Which strain along [001] under uniaxial stress brings the Fermi velocity of ZrN (rock salt) to 10.048 ×10⁵ m/s, within 0.020 ×10⁵ m/s? Calculations with PBE in Elk 10.4.9 can answer this. Before these calculations, the structures were relaxed with a different method, PBEsol. No settings other than 0, +1, +2 and +3 % can be used for the runs.

At 0 %, the calculation gives 10.378 ×10⁵ m/s.

An extreme setting was used first, and the value it produced is too high. The remaining options are all on one side, so the next run is at +1 %, with the result 10.220 ×10⁵ m/s.

A straight line through the last two runs reaches the target at about +2.1 %. The nearest available setting is +2 %, which gave 10.046 ×10⁵ m/s.

That is close enough to the target of 10.048 ×10⁵ m/s, and the search concludes after three runs.